For MgF2 (rutile), the pressure was sought at which the calculated band gap equals 9.665 eV within 0.030 eV. All runs used HSE06@PBE in GPAW 26.7.0. All crystal structures were relaxed beforehand with r2SCAN. Only the settings 0, 2.5, 5, 7.5 and 10 GPa were accessible in the calculations.

The first run, at 7.5 GPa, gives 9.871 eV. This is above the target, and since a single run does not show which direction to take, a second run follows at 2.5 GPa, giving 9.603 eV. Somewhere between 2.5 GPa and 7.5 GPa the target must be reached, and a run at 5 GPa gives 9.739 eV. Although 9.665 eV falls between the results for the neighbouring settings 2.5 GPa and 5 GPa, neither comes within the tolerance. Of the two, 2.5 GPa is closer, giving 9.603 eV. Interpolating linearly between them places the target at about 3.6 GPa.